The share of Sr replaced by Ca at which the density of Sr2HgSn (I4/mmm) equals 5.89 g/cm³ within 0.03 g/cm³ is sought. Calculations are carried out with PET-MAD-S 1.6 in UPET. The available settings are limited to 0, 25, 50, 75 and 100 %, and no runs are possible at other values.

The first run is made at 25 % and gives 6.31 g/cm³. With the value too high and the direction unknown, the next run is placed at 50 %, where 6.20 g/cm³ is found. Moving on in the same direction, a run at 75 % is made, giving 6.06 g/cm³. The direction of the last step was correct, but its size was too small. A further step to 100 % gives 5.90 g/cm³. This result is accepted as within the tolerance, and the search is concluded.